The question here is which of 10 crystals that contain silicon has a minimum direct gap of 5.656 eV, within 0.100 eV. The minimum direct gap is calculated with WC in Quantum ESPRESSO 7.5, one candidate at a time. The crystal structures had been relaxed beforehand with PBE. For each candidate, the mean atomic mass is known in advance, as listed here.

```
candidate         mean atomic mass (u)
SiGe (wurtzite)                  50.36
TiSi2O6 (C2/c)                   22.23
Si4GePbN8 (R3m)                  36.02
ZrSi4GeN8 (R3m)                  27.73
Si5PbN8 (R-3m)                   32.83
HfSi2SnO8 (C2)                   40.11
SiO2 (P6_322)                    20.03
Si4GeSnN8 (R3m)                  29.70
MgSiAs2 (Pna2_1)                 50.56
Si5GeN8 (R-3m)                   23.22
```

In earlier results for crystals that contain silicon, the mean atomic mass and the minimum direct gap mostly move in opposite directions, those with a higher mean atomic mass having a smaller minimum direct gap. We follow this trend in choosing.

Starting with Si4GeSnN8, we obtain 2.131 eV.

This is too low, so we turn to a crystal with a lower mean atomic mass: SiO2, with 20.03 u. It gives 5.595 eV.

This is the crystal that was sought, so the search ends here.